Finding the biaxial strain in the (111) plane that gives ZrN (rock salt) a chosen mean nearest-neighbour distance

The question is which biaxial strain in the (111) plane gives ZrN (rock salt) a mean nearest-neighbour distance of 2.2902 Å, with a tolerance of 0.0010 Å. Runs with r2SCAN in the unnamed code settle it. The calculations cover only the settings -2.4, -1.6, -0.8 and 0 %.

We begin at 0 % and obtain 2.2931 Å. So far the value is too high. Given that stretching a crystal usually moves its atoms apart, the search turns to -1.6 %, where the calculation yields 2.2799 Å. The target lies between the results at -1.6 % and at 0 %, so we run next at -0.8 %, between the two. It gives 2.2865 Å. The search ends without a setting inside the tolerance. The results for -0.8 % and 0 %, which are adjacent, bracket the target 2.2902 Å. Of these, 0 % comes closest and gives 2.2931 Å. Interpolating linearly between them yields about -0.35 % for the target.